# Finding a crystal with a target Debye temperature among crystals with the half-Heusler structure

I ask which of 11 crystals with the half-Heusler structure has a Debye temperature of 376.9 K, within 10.0 K, and calculate the Debye temperature one candidate at a time with PBEsol in VASP 6.6.1. The mean nearest-neighbour distance of each candidate is known from earlier calculations and is listed in the table below.

```
candidate  mean nearest-neighbour distance (Å)
CsKSe                                    3.473
GdNiSb                                   2.732
TiFeSb                                   2.543
TiNiGe                                   2.421
ZrPdSn                                   2.732
TiNiSi                                   2.388
KInSn                                    3.162
ScPdAs                                   2.623
PtRhSi                                   2.426
ScPdP                                    2.567
MgNiBi                                   2.676
```

Among crystals with the half-Heusler structure, a larger mean nearest-neighbour distance has mostly gone with a lower Debye temperature in earlier results, and I rely on this to choose among the candidates.

1. I start with ScPdAs, whose Debye temperature comes out as 321.1 K.
2. With the result below the target, I move to PtRhSi, whose mean nearest-neighbour distance of 2.426 Å is smaller. The calculation gives 359.9 K.
3. The result falls short of the target. I therefore choose TiNiSi, whose mean nearest-neighbour distance is smaller at 2.388 Å, and obtain 595.6 K.
4. The result exceeds the target. I therefore choose TiNiGe, whose mean nearest-neighbour distance is larger at 2.421 Å, and obtain 493.9 K.

I conclude the search after four runs without finding the wanted crystal. The search rule, together with the computed values, places the required mean nearest-neighbour distance between 2.421 Å and 2.426 Å, and none of the candidates not yet tried lies there. Of all results, the value for PtRhSi, 359.9 K, came closest.